For H4C8N (P-1), the lattice parameter b should reach 8.09 Å, within 0.01 Å. The pressure needed is found with PET-MAD-S 1.6+D3(BJ) in UPET. Calculations are available only at 0, 0.5, 1, 1.5 and 2 GPa.

Starting at 0 GPa, the value is 8.29 Å. 0.5 GPa comes next and gives 8.17 Å. It was chosen because the value so far is too high and pressure usually shortens the lattice parameters. A linear estimate from the last two runs puts the target near 0.83 GPa. The closest available setting is 1 GPa, which gives 8.09 Å. This meets the target of 8.09 Å within the tolerance after three runs.

The following table gives every run in the sequence in which it was carried out.

| pressure (GPa) | b (Å) |
|---|---|
| 0 | 8.29 |
| 0.5 | 8.17 |
| 1 | 8.09 |